The search seeks, among 8 crystals of space group I4mm that contain carbon, one with a density of 12.07 g/cm³ to within 0.20 g/cm³, calculating each candidate in turn with LDA in GPAW 26.7.0.

The table lists the known mean atomic mass of every candidate.

```
candidate,mean atomic mass (u)
LaBC,54
TaNbCrC3,60
TaNbMoC3,68
TiTaNbC3,60
TaNbWC3,82
TaNbVC3,60
HfTaNbC3,81
CeBC,54
```

Among crystals of space group I4mm that contain carbon, a higher mean atomic mass has mostly gone with a higher density in earlier results. The choice of candidates follows this rule.

The first candidate, CeBC, gives a density of 6.02 g/cm³.

Too low, so the search turns to a higher mean atomic mass, choosing HfTaNbC3 (81 u), which gives 12.15 g/cm³.

It is thus the crystal sought, found after two runs.